Tuning the lattice parameter a of BaSe (rock salt) by pressure

The question is which pressure brings the lattice parameter a of BaSe (rock salt) to 6.4922 Å, within 0.0050 Å. It is answered with PBEsol in Quantum ESPRESSO. The data set covers 0, 0.5, 1 and 1.5 GPa and no other settings.

The search begins at 0 GPa, with a result of 6.5581 Å. The current value is too high. The next setting is 1 GPa, because pressure usually shortens the lattice parameters. The result is 6.5070 Å. The last two runs give a linear estimate of about 1.29 GPa. The next run is at 1.5 GPa, the nearest available setting. It gives 6.4834 Å. The search ends without a match. The target, 6.4922 Å, falls between the results for 1 GPa and 1.5 GPa. These are neighbouring settings, but neither is close enough. 1.5 GPa comes closest, at 6.4834 Å. Linear interpolation puts the target near 1.31 GPa.